Tuning the mean nearest-neighbour distance of ReO3 (ReO3 type) by biaxial strain in the (001) plane

At which biaxial strain in the (001) plane does the mean nearest-neighbour distance of ReO3 (ReO3 type) come to 1.8795 Å, to within 0.0030 Å? This question is addressed through PET-OMat-S calculations carried out in UPET. Runs are possible at -2.4, -1.2, 0, +1.2 and +2.4 % and at no other settings.

The initial run was made at 0 % and produced 1.8953 Å. It is established that stretching a crystal usually moves its atoms apart. Given that the value so far is too high, the next setting to examine is -1.2 %, and its result is 1.8793 Å. This value agrees with the target of 1.8795 Å within the tolerance, and the search ends here. If the runs are interpolated, 1.8795 Å exactly is expected at approximately -1.19 %.